Goal: a lattice parameter a of 2.777 Å for TaPtIrW (Pmm2), within 0.002 Å, by varying the pressure. All runs use PBE in ABINIT. The available settings are 0, 4, 8 and 12 GPa. Runs at other settings are not possible.

A first run at 4 GPa yields 2.794 Å.
The current value is too high. Since pressure usually shortens the lattice parameters, the next run uses 12 GPa, which gives 2.771 Å.
With the target between the results at 4 GPa and 12 GPa, the run at 8 GPa gives 2.782 Å.
The results for 8 GPa and 12 GPa bracket 2.777 Å, and no setting lies between them. Both miss the tolerance. 8 GPa is the closer, at 2.782 Å. A straight line through the two results crosses the target at about 9.8 GPa.